Here the goal is a defect formation energy of 2.144 eV, to within 0.070 eV, among 13 indium vacancies in crystals that contain phosphorus. I did the calculations one by one with PET-OMat-S in UPET.

The table below lists the outward shift of the neighbours of every candidate, as known from earlier calculations.

| candidate | crystal structure | defect | mean outward shift of neighbours (Å) |
|---|---|---|---|
| AlIn3AsP3 | Pm | In vacancy (site 1 of 3), cell of 31 atoms | −0.2 |
| In7As6P | R3 | In vacancy (site 1 of 3), cell of 27 atoms | −0.2 |
| In4SbAsP2 | Amm2 | In vacancy (next to 2 As and 2 P), cell of 31 atoms | −0.2 |
| Al2In3As2P3 | R3m | In vacancy (site 1 of 3), cell of 29 atoms | −0.3 |
| In4Sb3P | Pmm2 | In vacancy (next to 1 P and 3 Sb), cell of 31 atoms | −0.4 |
| In3AsP2 | Imm2 | In vacancy (next to 2 As and 2 P), cell of 29 atoms | −0.3 |
| AlIn3As3P | P3m1 | In vacancy (site 1 of 3), cell of 31 atoms | −0.2 |
| InP | zinc blende | In vacancy, cell of 31 atoms | −0.2 |
| AlIn2SbP2 | Imm2 | In vacancy (next to 4 P), cell of 29 atoms | −0.2 |
| Ga2In3As2P3 | R3m | In vacancy (next to 4 P), cell of 29 atoms | −0.2 |
| Al3In3As5P | P3m1 | In vacancy (site 1 of 3), cell of 35 atoms | −0.1 |
| In6SbAs2P3 | P-4m2 | In vacancy (site 2 of 3), cell of 23 atoms | −0.5 |
| GaInAsP | P3m1 | In vacancy (next to 4 As), cell of 31 atoms | −0.4 |

I chose the next candidate using a trend from earlier results: for indium vacancies in crystals that contain phosphorus, a larger outward shift of the neighbours mostly means a higher defect formation energy.

I began with the In vacancy in InP. Its defect formation energy comes out at 3.688 eV. With the value too high, the next candidate is the In vacancy in In6SbAs2P3, with a smaller outward shift of the neighbours (−0.5 Å). It yields 2.158 eV. So this is the crystal I was looking for.